Here we look for a pressure that brings the lattice parameter c of K6CrIrF12 (R-3m) to 29.5690 Å. The tolerance is 0.0600 Å. The runs use PET-OMat-S+D3(BJ) in UPET. Pick from 0, 2, 4 and 8 GPa. Those are the only settings we can run.

We start at 8 GPa. The result is 28.9387 Å. The last value was too low. Since pressure usually shortens the lattice parameters, the right move is toward 4 GPa. The result there is 29.6087 Å. That falls within the tolerance. We are done after two runs.